Here's a search for the strain along [0001] under uniaxial stress at which PbClF (P6_3/mmc) has a minimum optical phonon frequency of 28.0 cm⁻¹ (tolerance 0.2 cm⁻¹). All runs are PBE, done in Quantum ESPRESSO 7.5. For reference, the setup only allows runs at -1, -0.5, 0 and +0.5 %.

First run: -0.5 %, giving 27.3 cm⁻¹. That falls short of the target. To find the direction, the second run is at +0.5 %, giving 18.9 cm⁻¹. Wrong direction. Going to the other side, at -1 %, gives 27.9 cm⁻¹. The search ends at -1 %, with 27.9 cm⁻¹ against 28.0 cm⁻¹, after three runs in total.

Here is the complete set of runs in the order they were made:

| strain (%) | min. optical phonon at Γ (cm⁻¹) |
|---|---|
| -0.5 | 27.3 |
| 0.5 | 18.9 |
| -1 | 27.9 |